This search looks for a crystal with a minimum direct gap of 2.094 eV, within 0.060 eV, among 11 crystals that contain tantalum. Each candidate in turn gets an optB88-vdW calculation in CP2K 2026.2.

The table below collects the volume per atom of the candidates from earlier calculations.

\begin{tabular}{lrr}
\hline
candidate & structure & volume per atom (Å³) \\
\hline
Ta2MoO8 & Cmm2 & 13.925 \\
RbLiTa2O6 & Pmm2 & 12.820 \\
ScTaO4 & P-4m2 & 10.599 \\
Ta2O5 & Cmmm & 13.775 \\
TaSbCl8 & Cmmm & 27.294 \\
TaReMo2S8 & Imm2 & 18.385 \\
LaTaO4 & P-4m2 & 12.670 \\
Ta2O5 & C2/c & 11.921 \\
ScTaCl8 & P2 & 25.985 \\
LuTaO4 & P-4m2 & 11.222 \\
Sr2TaBiO6 & R-3 & 15.050 \\
\hline
\end{tabular}

The search draws on earlier results for crystals that contain tantalum, which show that a larger volume per atom mostly comes with a smaller minimum direct gap.

For the first candidate, Ta2O5 (C2/c), the calculation yields a minimum direct gap of 3.421 eV. Since the value is too high, the next choice is ScTaCl8, with a larger volume per atom of 25.985 Å³. The calculation returns 2.067 eV. This meets the target of 2.094 eV, and the search stops after two runs.